Finding a suitable net spin moment per atom among crystals of space group Immm

Which of 12 crystals of space group Immm has a net spin moment per atom of 0.34 μB, within 0.07 μB? To answer this, we calculate the net spin moment per atom with PBE in GPAW 26.7.0, one candidate at a time.

Earlier calculations already give the density of states near the Fermi level of each candidate, as listed in the table below.

```json
[
  {"candidate": "Fe2MoB4", "DOS within 0.2 eV of the Fermi level (states/eV per atom)": 0.54},
  {"candidate": "Hf3V2N5", "DOS within 0.2 eV of the Fermi level (states/eV per atom)": 0.48},
  {"candidate": "FeCo4", "DOS within 0.2 eV of the Fermi level (states/eV per atom)": 0.98},
  {"candidate": "Co3Ir2", "DOS within 0.2 eV of the Fermi level (states/eV per atom)": 1.28},
  {"candidate": "Cs2TiAsP", "DOS within 0.2 eV of the Fermi level (states/eV per atom)": 0.46},
  {"candidate": "Ni2Cu3", "DOS within 0.2 eV of the Fermi level (states/eV per atom)": 0.91},
  {"candidate": "Ti2CrN3", "DOS within 0.2 eV of the Fermi level (states/eV per atom)": 0.37},
  {"candidate": "Ta2CrN3", "DOS within 0.2 eV of the Fermi level (states/eV per atom)": 0.54},
  {"candidate": "Na2CuO2", "DOS within 0.2 eV of the Fermi level (states/eV per atom)": 0.14},
  {"candidate": "Fe2Ni3", "DOS within 0.2 eV of the Fermi level (states/eV per atom)": 0.86},
  {"candidate": "Fe3Ni2", "DOS within 0.2 eV of the Fermi level (states/eV per atom)": 0.85},
  {"candidate": "AlCo3", "DOS within 0.2 eV of the Fermi level (states/eV per atom)": 0.97}
]
```

The choice is guided by earlier results for crystals of space group Immm. In these, a higher density of states near the Fermi level mostly comes with a larger net spin moment per atom.

1. For the first candidate, Na2CuO2, the net spin moment per atom is 0.19 μB.
2. Below the target: a higher density of states near the Fermi level is needed, and Ti2CrN3, at 0.37 states/eV per atom, gives 0.33 μB.

This crystal therefore meets the target, and the search stops after two runs.